### A numerical search through crystals that contain sulfur for a wanted effective electron mass

I want to find, among 9 crystals that contain sulfur, one with an effective electron mass of 0.41 mₑ, within 0.02 mₑ. I compute the candidates one after another with PBEsol in Quantum ESPRESSO.

Earlier calculations give the following minimum direct gap for the candidates.

| candidate | structure | minimum direct gap (eV) |
|---|---|---|
| BaS | rock salt | 2.10 |
| Ca4Te3S | Pm-3m | 1.46 |
| MgCdHgS3 | P3m1 | 0.65 |
| Y3AlCdS7 | P6_3 | 2.14 |
| Na2Mg2CS | P4mm | 0.88 |
| Mg4Te3S | Cm | 1.81 |
| Cd7Se6S | Imm2 | 0.48 |
| MgPbS2 | Pmmn | 1.44 |
| Li2SO4 | Cmcm | 6.55 |

For crystals that contain sulfur, earlier results show the minimum direct gap and the effective electron mass mostly rising together: a larger minimum direct gap, a larger effective electron mass. I choose the candidates with this in mind.

My first calculation is for MgPbS2. It gives 0.27 mₑ.

Too low. The next candidate has a larger minimum direct gap: Y3AlCdS7 (2.14 eV). The result is 0.55 mₑ.

Drawing a straight line through the last two results gives a minimum direct gap of about 1.79 eV for the target. Of those left, Mg4Te3S is closest, at 1.81 eV. The result is 0.24 mₑ.

Since the result falls short of the target, I choose BaS, with a larger minimum direct gap of 2.10 eV. It yields 0.41 mₑ.

That matches the target of 0.41 mₑ within the tolerance, and I stop after four runs.